### Finding a crystal with a chosen band gap among crystals of space group Cm

Out of 10 crystals of space group Cm, the goal is one with a band gap of 1.08 eV, within 0.05 eV. Candidates are calculated one after another with optB86b-vdW in VASP. The crystal structures were relaxed beforehand with PBE, not with the method used for these values.

Here are the candidates with their mean atomic mass, which is known beforehand.

```json
[
  {"candidate": "SiGe2Pb", "mean atomic mass (u)": 95},
  {"candidate": "In2AsP", "mean atomic mass (u)": 84},
  {"candidate": "Al4SbAs2P", "mean atomic mass (u)": 51},
  {"candidate": "AlGaIn4N6", "mean atomic mass (u)": 53},
  {"candidate": "Sc2Nb2AgAu", "mean atomic mass (u)": 97},
  {"candidate": "Y2Al3BN6", "mean atomic mass (u)": 29},
  {"candidate": "In4SbAs2P", "mean atomic mass (u)": 95},
  {"candidate": "In8TeSeS6", "mean atomic mass (u)": 82},
  {"candidate": "Ga4SbAs2P", "mean atomic mass (u)": 73},
  {"candidate": "AlGa3S6", "mean atomic mass (u)": 43}
]
```

For crystals of space group Cm, previous results suggest that the mean atomic mass and the band gap tend to move in opposite directions. So a candidate with a higher mean atomic mass is likely to have a smaller band gap.

I started with In4SbAs2P, which gives 0.00 eV.

We are below the target, so I chose AlGaIn4N6, which has a lower mean atomic mass (53 u). The calculation gives 0.29 eV.

The result is below the target, so I moved to a crystal with a lower mean atomic mass, namely Y2Al3BN6 (29 u). That gives 2.18 eV.

The linear estimate through the last two runs is a mean atomic mass near 43 u. The best match left is AlGa3S6, with 43 u, giving 1.10 eV.

So this crystal is the one, found after four runs.